# A crystal with a target ionisation energy among films that contain gallium

To find which of 8 films that contain gallium comes within 0.1 eV of an ionisation energy of 5.9 eV, I ran r2SCAN+D3(BJ) in GPAW 26.7.0 for one candidate at a time. These values rest on structures relaxed with r2SCAN. For each candidate, the band gap is known from previous calculations:

| candidate | crystal structure | film | band gap (eV) |
|---|---|---|---|
| Ga2Te5(100) | I4/m | 11.8 Å | 1.2 |
| AlGa4As5(010) | Cm | 8.1 Å | 1.4 |
| AlGaPN(11-20) | P3m1 | 8.7 Å | 1.1 |
| GaInAs2(11-20) | R3m | 4.2 Å | 1.9 |
| Ga2O3(0001) | R-3c | 11.2 Å | 3.5 |
| AlGa2SbAs2(100) | I-4m2 | 8.2 Å | 1.0 |
| AlGaInP3(010) | Cm | 3.9 Å | 2.4 |
| AlGa2As2P(010) | Imm2 | 7.9 Å | 1.4 |

The choice of candidates rests on earlier results for films that contain gallium: those with a larger band gap mostly have a higher ionisation energy.

AlGa2As2P(010) comes first. The calculation gives 5.5 eV.

That is too low, so the next candidate has a larger band gap: GaInAs2(11-20), at 1.9 eV. It gives 5.5 eV.

Below the target. AlGaInP3(010) has a larger band gap, 2.4 eV, and gives 5.9 eV.

This is the crystal I was looking for, so the search ends here.